Searching crystals that contain zirconium for a wanted minimum direct gap

Which of these 9 crystals that contain zirconium has a minimum direct gap of 1.1 eV, within 0.1 eV? I calculated the minimum direct gap one candidate at a time with rev-vdW-DF2 in CP2K 2026.2. From earlier calculations, the mean nearest-neighbour distance of each candidate is already known:

```
candidate	structure	mean nearest-neighbour distance (Å)
ZrHf3Se8	P2/m	2.684
ZrSn3Se8	P-3m1	2.758
Sr3ZrHfTiO9	Amm2	2.143
ZrTiPb2O6	P4mm	2.059
SrZrN2	R-3m	2.377
ZrHfSe4	P2/c	2.686
Zr3SnO8	Amm2	2.063
Zr2HfTiO8	C222	2.018
BaSrZrTiO6	F-43m	2.176
```

Past results on crystals that contain zirconium point one way. A larger mean nearest-neighbour distance usually comes with a smaller minimum direct gap, and that helps decide what to try. Candidate 1 is Zr2HfTiO8, with a minimum direct gap of 2.9 eV. The result is above the target, so the next candidate should have a larger mean nearest-neighbour distance. ZrHf3Se8 has 2.684 Å and comes out at 0.5 eV. The result is below the target, so the next candidate should have a smaller mean nearest-neighbour distance. SrZrN2 has 2.377 Å and comes out at 0.7 eV. That's too low, so next is a crystal with a smaller mean nearest-neighbour distance: BaSrZrTiO6, at 2.176 Å. It gives 2.3 eV. Nothing found after four runs. The goal was 1.1 eV, and the results point to a mean nearest-neighbour distance somewhere between 2.176 Å and 2.377 Å. No candidate left to try sits in that range. The nearest value came from SrZrN2, with 0.7 eV.